The task was to find the biaxial strain in the (0001) plane that brought the volume per atom of Ta3AlC2 (P6_3/mmc) to 13.369 Å³, within 0.030 Å³. Each run was a PBE calculation done in GPAW 26.7.0. We restricted ourselves to -2, -1, 0, +1 and +2 %, because no calculations could be carried out at any other setting.

Our first run was at -2 %. It gave 13.016 Å³. We were too low at this stage. Since stretching a crystal usually gives it more volume, we moved to -1 %, on the side that should correct this. That run gave 13.199 Å³.

Using a linear estimate from the last two runs, we expected the target at about -0.1 %. The run at 0 %, the nearest available setting, gave 13.381 Å³. This met the target of 13.369 Å³ within the tolerance, so we stopped.